To find the share of Co replaced by Ni at which CoSi2 (fluorite) has a longitudinal speed of sound of 7.77 km/s (within 0.05 km/s), I ran a series of PET-OMAD-S calculations in UPET. No settings other than 0, 25, 50, 75 and 100 % can be used for the runs.

At 50 %, the calculation gives 7.43 km/s. Because the result is too low and the trend is not yet known, I ran a second calculation at 0 %. The result was 7.76 km/s. The result is within the tolerance, which ends the search after two runs.